**Finding the biaxial strain in the (100) plane at which AlGaCo2 (P4/mmm) has the desired volume per atom**

This search concerns AlGaCo2 (P4/mmm): which biaxial strain in the (100) plane brings its volume per atom to 11.46 Å³, within 0.02 Å³? Each run is a calculation with PET-MAD-S 1.6 in UPET. Runs may be made at -0.8, 0, +0.8 and +1.6 %. No other settings are possible.

Starting at 0 %, the result is 11.35 Å³. The value obtained is too low. Physically, stretching a crystal usually gives it more volume. The search accordingly proceeds to +0.8 %, with a result of 11.46 Å³. The result lies within the tolerance of the target value, so the search is complete after two runs.